To find the biaxial strain in the (0001) plane at which the bulk modulus of Si3Ge (P3m1) is 99.7 GPa, within 0.9 GPa, I ran a series of calculations with PBEsol in Quantum ESPRESSO. Bear in mind that the calculations can be set up at -3, -2, -1 and 0 % and at no other settings.

I started at 0 % and got 87.4 GPa. Because the run at the end of the range already gave too low a value, the remaining candidates all lay on one side of it. Of those, −1 % was next, and it gave 93.6 GPa. The last two runs, joined by a straight line, point to about −2.0 %. I ran the nearest setting available, −2 %, which came out at 99.9 GPa. Since this lies within the tolerance, the search was complete after three runs.

Below is the full list of those runs, kept in the order in which they were made.

```
strain (%),bulk modulus (GPa)
0,87.4
-1,93.6
-2,99.9
```